The task is to identify which of 12 crystals that contain ruthenium has a mean nearest-neighbour distance of 2.697 Å within 0.020 Å. Candidates are calculated one after another with PET-OMat-S, using UPET. The mean atomic mass of each candidate is already known and is listed in the following table.

```
candidate	mean atomic mass (u)
IrRu5WMo (Amm2)	122
AlRuBi2O6 (P4/mmm)	64
TiNi3Ru3W (Pmm2)	89
CuRuBC (Amm2)	47
CoIr2Ru2 (R3m)	129
IrRu3Si4 (Pm)	76
Ru6SiGe (P4/mmm)	88
LaRuBi2O6 (R3)	75
RuWN2 (P6_3/mmc)	78
Co8NiRu (P3m1)	63
IrRu (P4/mmm)	147
PtRu2 (CdI2 type)	132
```

Among crystals that contain ruthenium, earlier results indicate that the mean nearest-neighbour distance is mostly larger where the mean atomic mass is higher. This trend was used in selecting candidates.

Starting with LaRuBi2O6, a value of 2.170 Å is obtained.

A crystal with a higher mean atomic mass is required because the result lies below the target. PtRu2, with a mean atomic mass of 132 u, is calculated next and gives 2.639 Å.

A straight line through the last two results places the target at a mean atomic mass of about 139 u. Of the remaining candidates, IrRu (147 u) comes closest and gives 2.712 Å.

As this value lies within the tolerance of the target, the search among the crystals was concluded with this candidate.